This search goes through 13 crystals of three elements to find one with a shortest interatomic distance of 2.61 Å within 0.04 Å. The calculations use PBEsol in the unnamed plane-wave code, one crystal at a time.

For all candidates, the mean atomic mass is known in advance. The values are as follows.

| candidate | mean atomic mass (u) |
|---|---|
| Hf2PbC (P6_3/mmc) | 144.0 |
| Rb3YF6 (Fm-3m) | 45.9 |
| Mg3SiO (Pm-3m) | 23.4 |
| CsSnBr3 (cubic perovskite) | 98.3 |
| Sr2RuO4 (I4/mmm) | 48.6 |
| TlBiS2 (R-3m) | 119.4 |
| Rb2SnBr6 (Fm-3m) | 85.5 |
| LiTi2O4 (Imm2) | 23.8 |
| RbCaH3 (cubic perovskite) | 25.7 |
| Nb2AlC (P6_3/mmc) | 56.2 |
| Sr3Ti2O7 (I4/mmm) | 39.2 |
| Zn2SbN3 (Cmc2_1) | 49.1 |
| SrFeO3 (cubic perovskite) | 38.3 |

In earlier results for crystals of three elements, crystals with a higher mean atomic mass were mostly found to have a larger shortest interatomic distance. This is taken into account when selecting the next candidate. A first calculation, for Zn2SbN3, yields 1.97 Å. This is too low, so a crystal with a higher mean atomic mass is next: TlBiS2, whose mean atomic mass is 119.4 u. It gives 2.83 Å. From a linear estimate through the last two results, the target lies near a mean atomic mass of 101.4 u. The closest remaining candidate is CsSnBr3, at 98.3 u, which gives 2.88 Å. For CsSnBr3 the value moved the wrong way, which shows that the mean atomic mass is not the only factor. The search continues from here. To bring the value down, we go to a lower mean atomic mass. The candidate Nb2AlC, at 56.2 u, gives 2.17 Å. Following a straight line through the last two results, the target should lie near a mean atomic mass of 82.3 u. The closest remaining candidate, Rb2SnBr6 at 85.5 u, gives 2.62 Å. It matches the target of 2.61 Å within the tolerance, and the search stops after five runs.